# Finding the thickness of a film with (11-20) faces at which Al3SbAs2 (P3m1) reaches a target ionisation energy

At which thickness of a film with (11-20) faces the ionisation energy of Al3SbAs2 (P3m1) comes to 5.132 eV, within 0.008 eV, is settled here by calculations with PBEsol in VASP 6.6.1. Only the settings 4.1, 6.2, 8.3 and 10.3 Å were available for the runs.

The first run, at 10.3 Å, gives 5.061 eV. Because the opening run already used the outermost setting and came out too low, the search could move in one direction only. The next run used 8.3 Å, with the result 5.129 eV. Here the tolerance is met, and the search stops after two runs in total.